The question is which of 15 crystals that contain indium has a transverse speed of sound of 1.81 km/s, within 0.09 km/s. We calculate the transverse speed of sound for one candidate at a time, with PBEsol in SIESTA 5.4.2. We already know the mean atomic mass of all candidates, as listed here.

| candidate | mean atomic mass (u) |
|---|---|
| TiInAu (half-Heusler) | 119.89 |
| InCuSeS (P3m1) | 72.35 |
| AlGa2InS6 (R3) | 47.36 |
| LiInS2 (I-42d) | 46.47 |
| NaIn3 (Cu3Au type) | 91.86 |
| InPtSn (half-Heusler) | 142.87 |
| In3AsP2 (I-4m2) | 80.22 |
| GaInTe2 (I4/mcm) | 109.94 |
| ScIn3N4 (Pm-3m) | 55.68 |
| InNiSn (half-Heusler) | 97.41 |
| AlGaIn2O6 (P-6m2) | 42.23 |
| TiInCu2 (Heusler) | 72.44 |
| LiInSe2 (I-42d) | 69.93 |
| In5Sb3As2 (I-4m2) | 108.92 |
| AlInB2O6 (R-3) | 25.94 |

Earlier results for crystals that contain indium show that those with a higher mean atomic mass mostly have a lower transverse speed of sound. This guides the choice of the next candidate. The first candidate is AlGaIn2O6. Its transverse speed of sound comes out as 3.61 km/s. Too high. The next candidate should have a higher mean atomic mass, so we take In5Sb3As2, whose mean atomic mass is 108.92 u. Result: 1.99 km/s. From a linear estimate through the two most recent results, the target should lie at a mean atomic mass of about 116.33 u. The next candidate is TiInAu, with 119.89 u, and it gives 2.19 km/s. Against expectation, the value for TiInAu moved away from the target. We keep in mind that the mean atomic mass is only a rough guide and carry on. Since we are above the target, we move to a higher mean atomic mass. InPtSn, at 142.87 u, gives 1.72 km/s. Hence this crystal is the one we set out to find, and the search ends.